For Mn2ZnSe4 (spinel), the biaxial strain in the (001) plane is changed until the volume per atom is 22.126 Å³, within 0.020 Å³. All runs are done with MACE-MPA-0 in MACE 0.3.16. Only the values -1.2, 0, +1.2 and +2.4 % can be sampled in the calculations.

A first run at 0 % yields 21.783 Å³. The value so far is too low. We know that stretching a crystal usually gives it more volume. The next run therefore used +1.2 %. It gave 21.956 Å³.

The last two runs, joined by a straight line, point to about +2.4 %. At +2.4 %, the nearest available setting, the result is 22.116 Å³. This value is close enough to the target. The search is complete after three runs.